For PtRu9 (P-6m2), I searched for the pressure that gives a volume per atom of 13.92 Å³ within 0.03 Å³, using calculations with GFN1-xTB in tblite. My calculations are limited to the settings 0, 2.5, 5 and 10 GPa.

I began with a run at 0 GPa, which gave 14.57 Å³. The value so far was too high. Since pressure lowers the volume per atom, I moved to 2.5 GPa, which gave 14.38 Å³.

A straight line through the last two runs reaches the target at about 8.6 GPa. The nearest setting I could use was 10 GPa, and it gave 13.90 Å³. The result is within the tolerance, which ended the search after three runs.